Here, 11 crystals that contain strontium are candidates for a formation energy of -0.482 eV/atom, with a tolerance of 0.100 eV/atom. Their formation energies are calculated singly with PBEsol, run in Quantum ESPRESSO, until one fits.

Previous calculations have established the mean nearest-neighbour distance of all the candidates, which are summarised in the table below.

| candidate | mean nearest-neighbour distance (Å) |
|---|---|
| Sr2VGaO6 (Fm-3m) | 2.046 |
| SrAuSi3 (I4mm) | 2.648 |
| Sr2HfTiO6 (Fm-3m) | 2.133 |
| SrBi3 (Cu3Au type) | 3.527 |
| SrTaSe2 (P-6m2) | 2.711 |
| Sr2Ti2P2OF2 (I4/mmm) | 2.325 |
| BaSrRu2O6 (Imm2) | 2.102 |
| BaSrMg4Sb4 (C2/m) | 2.973 |
| Sr3Ga2S6 (I4/mmm) | 2.497 |
| SrSnPCl (R3m) | 2.790 |
| Sr2TiVO6 (P4/mmm) | 2.076 |

In crystals that contain strontium, as earlier calculations show, a larger mean nearest-neighbour distance mostly coincides with a higher formation energy. The search takes this tendency as its guide.

The search starts with Sr3Ga2S6, which gives -1.412 eV/atom.

The result falls short of the target, and the search turns to a larger mean nearest-neighbour distance. The choice is BaSrMg4Sb4, at 2.973 Å, which yields -0.773 eV/atom.

Too low, then. Moving to a larger mean nearest-neighbour distance leads to SrBi3 (3.527 Å), for which the calculation returns -0.494 eV/atom.

This is the crystal the search was meant to find, and it took three runs to reach it.